To find the pressure that gives NaLi3C2O6 (C2/m) a volume per atom of 9.6 Å³ (within 0.2 Å³), we ran a series of PBE calculations in VASP 6.6.1. For this question, the choice is limited to 0, 4, 8 and 12 GPa, since those are the only settings at which runs are possible.

Starting at 0 GPa, we obtain 11.5 Å³. At this point the result is too high. It is known that pressure lowers the volume per atom. Following that, the next run uses 4 GPa, and the value there is 9.7 Å³. That result is close enough to the target, and the search ends.